Target for HfSnTe4 (I-4): a minimum direct gap of 0.570 eV, within 0.005 eV. I vary the biaxial strain in the (001) plane and calculate each setting with PBE in GPAW 26.7.0. I can only run the calculations at -2.4, -1.2, 0, +1.2 and +2.4 %.

First run at 0 %: 0.603 eV. The value is above the target, but one point is not enough to know which way to go. At -2.4 % I get 0.529 eV.

Taking the last two points as a straight line puts the target at roughly -1.1 %, so I go to -1.2 %, the nearest setting. It gives 0.572 eV. This is close enough to 0.570 eV, and the search ends.